The aim is to find the strain along [11-20] under uniaxial stress at which the minimum direct gap of CsRbHfF6 (P3m1) reaches 7.17 eV, to within 0.01 eV. Calculations with PBE in CP2K 2026.2 are used for this. Runs can be performed only at 0, +1, +2 and +3 %.

The first run, at 0 %, gives 7.22 eV. The first run used a setting at one end of the available range, and its value was too high. Only settings on one side therefore remain, and the next is +2 %, which gives 7.17 eV. That is close enough to 7.17 eV, and the search finishes here.